We searched 12 mercury-doped crystals for a change in volume per atom of 2.4 % within 0.1 %, running r2SCAN in the unnamed plane-wave code on one candidate at a time. The distance to the site's neighbours of each candidate was known from earlier calculations:

```
candidate	crystal structure	defect	mean distance to neighbours (Å)
K2Ag2SiGeO6	C2	Hg-doped, cell of 36 atoms	2.32
AlAs	rock salt	Hg-doped, cell of 32 atoms	2.76
ScGaInSb3	I4mm	Hg-doped, cell of 30 atoms	3.04
Zn2Sn2SbAs3	C2	Hg-doped, cell of 32 atoms	2.66
Ga4CdO7	C2/c	Hg-doped, cell of 24 atoms	2.19
Ga4GeO8	C2/m	Hg-doped, cell of 26 atoms	2.22
Al6GaP7	Cm	Hg-doped, cell of 42 atoms	2.52
InAgSe2	I-42d	Hg-doped, cell of 40 atoms	2.66
Ga4CdBi4S	Cm	Hg-doped, cell of 30 atoms	2.83
RbAu	CsCl type	Hg-doped, cell of 32 atoms	3.69
ZnAg2I4	Pmn2_1	Hg-doped, cell of 28 atoms	2.83
SrTe	rock salt	Hg-doped, cell of 32 atoms	3.24
```

The choice was guided by earlier results for mercury-doped crystals: a larger distance to the site's neighbours mostly went with a smaller change in volume per atom.

The search began with Hg-doped ZnAg2I4, at 1.2 %. To bring the value up, we picked Hg-doped Al6GaP7, with a smaller distance to the site's neighbours of 2.52 Å, and obtained 0.9 %. Against the rule, the result for Hg-doped Al6GaP7 was further from the target. Factors other than the distance to the site's neighbours played a part, and the search went on. Since the result was too low, we chose Hg-doped Ga4CdO7, with a smaller distance to the site's neighbours of 2.19 Å. It gave 2.4 %. It met the target of 2.4 %, so no further crystals were examined.